At what biaxial strain in the (001) plane does Hf2VAlO8 (I-4) attain a minimum direct gap of 1.798 eV, to within 0.007 eV? Calculations with PBE in VASP 6.6.1 are used to answer this. Calculations are available only at the following settings: 0, +1.2, +2.4 and +3.6 %.

The initial setting is +2.4 %. This gives 1.714 eV.

As the result falls short of the target and its dependence on the setting is not yet known, a second point is taken at +3.6 %, which gives 1.660 eV.

A linear estimate from the last two runs places the target near +0.5 %. The closest setting available is 0 %, which yields 1.799 eV.

This value satisfies the tolerance, and the search therefore ends.